Among 9 crystals of space group I4_1/amd that contain oxygen, we want one whose band gap is 2.437 eV, within 0.100 eV. The band gap is calculated for each candidate in turn, with SCAN in VASP.

From earlier calculations, the candidates have the following values of mean nearest-neighbour distance:

```json
[
  {"candidate": "GeO2", "mean nearest-neighbour distance (Å)": 1.8759},
  {"candidate": "SiO2", "mean nearest-neighbour distance (Å)": 1.7578},
  {"candidate": "LiGaO2", "mean nearest-neighbour distance (Å)": 1.9678},
  {"candidate": "LiInO2", "mean nearest-neighbour distance (Å)": 2.1666},
  {"candidate": "ZrO2", "mean nearest-neighbour distance (Å)": 2.0711},
  {"candidate": "SnO2", "mean nearest-neighbour distance (Å)": 2.0536},
  {"candidate": "HfO2", "mean nearest-neighbour distance (Å)": 2.0415},
  {"candidate": "LiTlO2", "mean nearest-neighbour distance (Å)": 2.2548},
  {"candidate": "LiScO2", "mean nearest-neighbour distance (Å)": 2.1014}
]
```

Earlier results for crystals of space group I4_1/amd that contain oxygen show that a larger mean nearest-neighbour distance mostly goes with a smaller band gap. We use that to guide the choice.

The first candidate is LiScO2, and its band gap comes out at 4.503 eV.

Too high. Next is LiTlO2, whose mean nearest-neighbour distance is larger at 2.2548 Å, and it gives 0.559 eV.

From the last two runs, a linear estimate suggests a mean nearest-neighbour distance near 2.1818 Å. LiInO2 is closest among the rest at 2.1666 Å, and it comes out at 2.497 eV.

This one is within tolerance: LiInO2 comes out at 2.497 eV against a target of 2.437 eV, found in three runs.